Among 10 crystals of space group Pm-3m, we seek one with a bulk modulus of 363.1 GPa within 10.0 GPa. The calculations use PBEsol as implemented in VASP, one candidate at a time.

Previous calculations provide the mean nearest-neighbour distance for all candidates. The table below collects them.

```
candidate,mean nearest-neighbour distance (Å)
Hf3NbC4,2.2808
Sr3PbS4,2.9777
CsK3H4,2.9186
ZrTi3C4,2.2031
HfRh3B,2.2064
Nb3VC4,2.1923
K3NaI4,3.4445
Ba4Te3S,3.4084
Ta3WC4,2.2096
Ca3TeC,2.6849
```

Previous results on crystals of space group Pm-3m indicate that the bulk modulus is mostly lower where the mean nearest-neighbour distance is larger. The search relies on this trend. Ba4Te3S is calculated first. The result is 34.5 GPa. This falls short of the target. The next candidate has a smaller mean nearest-neighbour distance. We choose Ta3WC4, with 2.2096 Å, which yields 357.3 GPa. The search is complete after two runs, as this crystal meets the target within the tolerance.